Calculations with r2SCAN in VASP 6.6.1 are used to find out at which pressure the lattice parameter b of Zr3Ti5Si8 (Pmm2) equals 7.5773 Å, within 0.0030 Å. Only the following settings are available for runs: 0, 2, 4 and 6 GPa.

The first run, at 4 GPa, gives 7.5351 Å. The value so far is too low. Since pressure usually shortens the lattice parameters, the next setting should be 0 GPa. The run at 0 GPa gives 7.5754 Å. We have reached the target of 7.5773 Å within the tolerance, which ends the search.